Calculations with PET-OMat-S in UPET are used to find the thickness of a film with (110) faces at which the mean nearest-neighbour distance of Li2AlAg (F-43m) comes to 2.6442 Å, within 0.0010 Å. Calculations can be run only at the settings 4.4, 6.6, 8.8 and 11 Å, so the answer has to be taken from among these values.

The first run, at 6.6 Å, gives 2.6374 Å.

The value is too low, but one run alone does not show the direction. A run at 8.8 Å follows and gives 2.6442 Å.

Since this falls within the tolerance, the search is complete after two runs.